# Search among crystals that contain molybdenum for a given density

This section looks among 10 crystals that contain molybdenum for one whose density lies within 0.300 g/cm³ of 4.480 g/cm³. Each candidate was calculated in turn with PBE in GPAW.

For all candidates the mean atomic mass is known beforehand, as shown here.

```
candidate,mean atomic mass (u)
ZrMo2O8 (C2/c),37.37
CaMoSnO6 (P312),38.97
MoTeS (F-43m),85.20
CuAgIrMo (P3m1),114.90
VMoB4 (P-6m2),31.69
IrMo (Pmma),144.09
Mo2AsP (Pmc2_1),74.45
MoO2 (P4_2/mnm),42.65
TiCo2Mo2Si3 (Cmcm),55.24
TaW2Mo2C5 (P3m1),80.06
```

Earlier results for crystals that contain molybdenum show that those with a higher mean atomic mass mostly have a higher density, and I used this to guide the choice.

I began with IrMo, which gave 16.027 g/cm³. To bring the value down, I chose ZrMo2O8, whose mean atomic mass is lower at 37.37 u. Its result was 4.625 g/cm³. That places the crystal within the tolerance, and the search among the candidates ended there.